For WMoS4 (P-6m2), the strain along [11-20] under uniaxial stress is sought at which a minimum direct gap of 1.49 eV is obtained, with a tolerance of 0.01 eV. All runs were carried out with PBE in GPAW 26.7.0. Prior to these calculations, all structures had been relaxed with rev-vdW-DF2. Only the settings 0, +1, +2 and +3 % could be sampled in the runs.

The search is started at +2 %, which yields 1.40 eV.

As the value is too low and one run gives no indication of the direction to take, the calculation is repeated at +3 %, yielding 1.35 eV.

The straight line through the two latest values crosses the target at roughly +0.2 %. Accordingly, 0 % is chosen as the nearest available setting, and 1.49 eV is obtained.

Since the deviation from 1.49 eV is within the tolerance, this setting was accepted and the search was terminated after three runs.